To find which of 11 crystals of space group I-42m came to a bulk modulus of 47 GPa, within 6 GPa, candidates were calculated singly in the unnamed plane-wave code with PBE.

The formation energy of each candidate, known from earlier calculations, was as follows.

```
candidate   formation energy (eV/atom)
CdAg2GeSe4                      −0.306
NiPb3P4                          0.082
ZnBe3O4                         −2.324
Be3CdO4                         −2.088
Na3BiO4                         −1.279
CaBe3O4                         −2.501
Be3CoO4                         −2.105
GaCd2CuS4                       −0.601
Zr2GeSnO8                       −2.448
MgBe3O4                         −2.607
Be3HgO4                         −1.838
```

The search was guided by a trend seen earlier for crystals of space group I-42m: where the formation energy was higher, the bulk modulus was mostly lower. The search began with Zr2GeSnO8, which gave 185 GPa. A candidate with a higher formation energy was needed because the result was too high. GaCd2CuS4, with −0.601 eV/atom, gave 62 GPa. A linear estimate from the last two results placed the target near a formation energy of −0.376 eV/atom. The closest candidate left was CdAg2GeSe4, with −0.306 eV/atom, which gave 47 GPa. This was the crystal sought, and the search ended after three runs.